Which of the crystals that contain titanium has the wanted density of states near the Fermi level

Which of 12 crystals that contain titanium has a density of states near the Fermi level of 2.018 states/eV per atom, within 0.020 states/eV per atom? Calculations in SIESTA with PBEsol answer this, one candidate after another.

Earlier calculations give the mean nearest-neighbour distance of each candidate. The table lists them.

| candidate | structure | mean nearest-neighbour distance (Å) |
|---|---|---|
| TiWO4 | Cmmm | 1.969 |
| HfTiTa2Si4 | Pmm2 | 2.677 |
| TiZn3 | Cu3Au type | 2.716 |
| TiSb | NiAs type | 2.789 |
| ZrHfTiN3 | P3m1 | 2.204 |
| TiSi | Cmcm | 2.459 |
| ZrTi | CsCl type | 2.924 |
| TiVSi3Ge | C2 | 2.514 |
| LiTiPt2 | Heusler | 2.634 |
| TiNbSn2O6 | P4/mmm | 2.121 |
| TiCrN2 | P4/mmm | 2.072 |
| ZrTi2PtSi4 | Pm | 2.488 |

Earlier results for crystals that contain titanium show a pattern. Those with a larger mean nearest-neighbour distance mostly have a higher density of states near the Fermi level. This guides our choice among them.

1. TiVSi3Ge is the first candidate. It gives a density of states near the Fermi level of 0.338 states/eV per atom.
2. The value lies below the target. So the next candidate should have a larger mean nearest-neighbour distance. We take TiSb, whose mean nearest-neighbour distance is 2.789 Å. The result is 0.921 states/eV per atom.
3. Since the result is too low, the next candidate has a larger mean nearest-neighbour distance. It is ZrTi, whose mean nearest-neighbour distance is 2.924 Å. The calculation gives 2.022 states/eV per atom.

This value is close enough to 2.018 states/eV per atom. The search is complete after three runs.